Screening crystals that contain silicon for a target band gap

The task here is to pick out, from 14 crystals that contain silicon, one with a band gap of 5.48 eV to within 0.20 eV. The band gap is calculated one crystal after another, using r2SCAN in VASP 6.6.1. All structures come from an earlier relaxation with PBE.

Each candidate's mean atomic mass is already available. The list:

| candidate | structure | mean atomic mass (u) |
|---|---|---|
| Si5Sn | P3m1 | 43.19 |
| TiSiSnC | Pmm2 | 51.67 |
| LuAlSi2O7 | C2/m | 33.65 |
| SiGe | P6_3mc | 50.36 |
| Si6GeSnO16 | C2/m | 25.66 |
| Si3SnO8 | Pmmm | 27.58 |
| Al2SiGeO7 | Cm | 24.24 |
| Si2GeP4 | P2_1/m | 36.10 |
| Pt2Si | P6_3/mmc | 139.41 |
| Li18Ga5Si3 | P3m1 | 21.45 |
| Fe6PtSi | P4/mmm | 69.78 |
| NiPt3Si4 | Pmc2_1 | 94.53 |
| SiPbC2 | R3m | 64.83 |
| ZrSiO4 | F-43m | 30.55 |

Among crystals that contain silicon, a higher mean atomic mass has mostly gone with a smaller band gap in earlier results, so the search uses that as a guide.

LuAlSi2O7 goes first and comes out at 5.27 eV. Too low. Going to a lower mean atomic mass, I picked ZrSiO4 (30.55 u), which gives 5.44 eV. That is the one. Finished after two runs.